**Sifting through crystals that contain oxygen for a given elastic constant C44**

There are 11 crystals that contain oxygen to choose from, and the target is an elastic constant C44 of 159 GPa, within 3 GPa. Each candidate gets its own MACE-MPA-0 calculation in MACE 0.3.16.

Each candidate's formation energy has been calculated before, and the values are listed below.

```
candidate  structure  formation energy (eV/atom)
K2TaNbO6       Fm-3m                     −2.7056
Y2GaTlO6          R3                     −2.4763
ZrGeO4         I-4m2                     −2.5441
Sc2CdSnO6      P-6m2                     −2.3306
Zr4HfO10        R-3m                     −3.4943
MgZn3O4       P4/mmm                     −1.7840
La4Zr3O12        R-3                     −3.5827
HfTiPb2O6      Fm-3m                     −2.5718
CdAs2O6        P-31m                     −1.4179
LuTaSi2O8      I-4m2                     −3.1552
Sr2TiGeO6      Fm-3m                     −2.8586
```

Previous results offer a hint for crystals that contain oxygen: where the formation energy is higher, the elastic constant C44 is mostly lower.

1. Starting with CdAs2O6, the calculation gives 39 GPa.
2. To bring the value up, a crystal with a lower formation energy is chosen: Zr4HfO10, at −3.4943 eV/atom. It gives 157 GPa.

This is the crystal the search was looking for, found after two runs.